Sought is the one among 14 crystals of space group P3m1 that contain arsenic whose lattice parameter a equals 4.52 Å within 0.04 Å. Each candidate is calculated in turn with optB88-vdW using SIESTA 5.4.2.

Below, each candidate appears with its known mean atomic mass.

\begin{tabular}{lr}
\hline
candidate & mean atomic mass (u) \\
\hline
In3As2N & 84.7 \\
Ga3InAsN3 & 55.1 \\
GaAs3N4 & 43.8 \\
Al2GaSb2As & 73.7 \\
Al2GaAsP2 & 43.4 \\
Al2InAs3 & 65.6 \\
AlGaInAs3 & 72.7 \\
Al2GaAs3 & 58.1 \\
In4SbAs3 & 100.7 \\
Pb2SbAsTe5 & 138.8 \\
In4SbAs2P & 95.2 \\
Ge2SbAsTe5 & 108.9 \\
AlGa2AsP2 & 50.5 \\
In2SbAs & 106.6 \\
\hline
\end{tabular}

For crystals of space group P3m1 that contain arsenic, earlier results point to a trend: a higher mean atomic mass mostly comes with a larger lattice parameter a. The choice of candidates follows it.

The first candidate is Al2InAs3, with a lattice parameter a of 4.18 Å. The next candidate, In4SbAs2P, has a higher mean atomic mass (95.2 u), as the last result was too low. It gives 4.42 Å. According to a straight line through the last two results, the target corresponds to a mean atomic mass near 107.5 u. In2SbAs, whose mean atomic mass of 106.6 u is closest among those left, yields 4.54 Å. With this crystal found, the search is complete after three runs.